The strain along [0001] under uniaxial stress needed for a given minimum direct gap of Ga2CS (R3m)

Calculations with PBEsol in ABINIT 10.8.3 are used to find at which strain along [0001] under uniaxial stress the minimum direct gap of Ga2CS (R3m) equals 1.03 eV, within 0.01 eV. Calculations are available only at -2, -1, 0, +1 and +2 %.

The calculation at 0 %, the first in the series, gives 1.07 eV.

That is too high. To find out which way the value moves, a second run is made at +2 %, and it gives 1.00 eV.

On a straight line through the last two runs, the target falls at roughly +1.1 %. The next run is therefore at +1 %, which gives 1.03 eV.

That is close enough to the target of 1.03 eV, and the search stops here.